This page tracks a search among 14 crystals of three elements. The goal is an elastic constant C33 of 253.68 GPa, give or take 20.00 GPa. Candidates are calculated one by one with PBEsol in VASP.

We already have volumes per atom for all candidates from earlier calculations. They are listed below.

```
candidate,structure,volume per atom (Å³)
AgInTe2,R-3m,26.05
In3SbAs2,P3m1,30.35
NbMoC2,P4/mmm,10.57
GaAl3As4,P-4m2,22.88
Ga2BiP,I-42d,25.07
LaB2C2,P4/mbm,11.33
NiCuSb2,P-3m1,17.88
ZrCu2Si2,I4/mmm,14.07
CoAuSn2,P-3m1,18.92
ZnBeS2,R3m,16.68
GaInN2,P4/mmm,11.19
Mg2GeO4,P-3m1,11.01
NiPt2Re,P4/mmm,13.77
LiTiO2,P4/mmm,8.47
```

Earlier results for crystals of three elements show a trend. Those with a larger volume per atom mostly have a lower elastic constant C33. We use this to guide the choice. The first candidate is In3SbAs2. Its elastic constant C33 comes out as 94.22 GPa. Too low. We move to a smaller volume per atom and try Ga2BiP (25.07 Å³). The result is 88.99 GPa. Ga2BiP went the wrong way. The volume per atom alone does not decide the outcome. Since the value is too low, we look for a smaller volume per atom. CoAuSn2 has 18.92 Å³. It gives 227.95 GPa. A straight line through the last two results puts the target at a volume per atom of about 17.78 Å³. Of the remaining candidates, NiCuSb2 comes nearest (17.88 Å³). It gives 174.75 GPa. The result for NiCuSb2 does not follow the trend. The volume per atom is not the only thing that counts. Since the value is too low, we look for a smaller volume per atom. ZrCu2Si2 has 14.07 Å³. It gives 257.43 GPa. The result is close enough to the target. So this crystal is the one we wanted.